We search 15 crystals of four elements for a band gap of 1.2 eV, within 0.1 eV. Each candidate is calculated in turn with rSCAN in VASP 6.6.1. All structures were first relaxed with r2SCAN. The calculations here used those structures. The mean atomic mass of each candidate is already known. The table lists it.

| candidate | mean atomic mass (u) |
|---|---|
| Ba2NbAlO6 (P4/mmm) | 49.1 |
| Al2Ga3InN6 (Cm) | 38.5 |
| AlGaIn6Te8 (Amm2) | 112.9 |
| TiIr3Ru3Mo (P4mm) | 128.0 |
| Al3Ga3AsP5 (P3m1) | 43.3 |
| TiPtSn2Se8 (C2/m) | 92.7 |
| CaZn6CdS8 (P-42m) | 50.1 |
| GaCd2AgSe4 (I-42m) | 89.8 |
| FeNi2Ir3Si3 (P3m1) | 92.7 |
| Cu2ZnSnS4 (I-42m) | 54.9 |
| TiTaNbN3 (Imm2) | 60.6 |
| TiTaNbN3 (C2/c) | 60.6 |
| Si2GeSnO8 (P3) | 31.3 |
| Sr2NbPbO6 (Fm-3m) | 57.1 |
| TaNb5C3N3 (P31m) | 60.3 |

Earlier work on crystals of four elements shows a trend. A higher mean atomic mass mostly comes with a smaller band gap. The next candidate is chosen with this in mind.

TaNb5C3N3 is calculated first. It gives 0.0 eV.

Since the result is too low, Al2Ga3InN6 comes next. Its mean atomic mass of 38.5 u is lower. The calculation gives 2.3 eV.

A straight line through the last two results puts the target at a mean atomic mass of about 48.9 u. Of the crystals left, Ba2NbAlO6 comes nearest, with 49.1 u. It gives 0.7 eV.

The last two results define a straight line. It meets the target at a mean atomic mass of about 45.8 u. Al3Ga3AsP5, at 43.3 u, is nearest among those left. It yields 1.6 eV.

The target was 1.2 eV. By the data and the search rule, the wanted mean atomic mass lies between 43.3 u and 49.1 u. None of the remaining candidates lies in this range. The closest was Al3Ga3AsP5, at 1.6 eV. So the search found no crystal.